Among 12 crystals of space group Immm, the aim is one with a density of states near the Fermi level of 0.23 states/eV per atom, give or take 0.02 states/eV per atom. The density of states near the Fermi level is calculated with HISS in the unnamed code for one candidate after another. For every candidate, the mean nearest-neighbour distance is known from previous calculations:

| candidate | mean nearest-neighbour distance (Å) |
|---|---|
| PtRh2 | 2.677 |
| HfTi2C3 | 2.173 |
| Nb2CuSi2 | 2.444 |
| Nb2CoSi2 | 2.378 |
| Nb2NiSi2 | 2.396 |
| TaAl2N3O | 1.825 |
| ZrTi2C3 | 2.177 |
| Nb2PtSi2 | 2.462 |
| Au2Pt | 2.844 |
| Ti2TaC3 | 2.156 |
| Ti2VC3 | 2.093 |
| PtRu2 | 2.603 |

Guided by earlier results for crystals of space group Immm, the search relies on the finding that those with a larger mean nearest-neighbour distance mostly show a higher density of states near the Fermi level.

1. First up is TaAl2N3O, with a result of 0.04 states/eV per atom.
2. Since the value is below the target, Ti2VC3 follows, its mean nearest-neighbour distance of 2.093 Å being larger. It returns 0.23 states/eV per atom.

This is the crystal the search was looking for, found after two runs.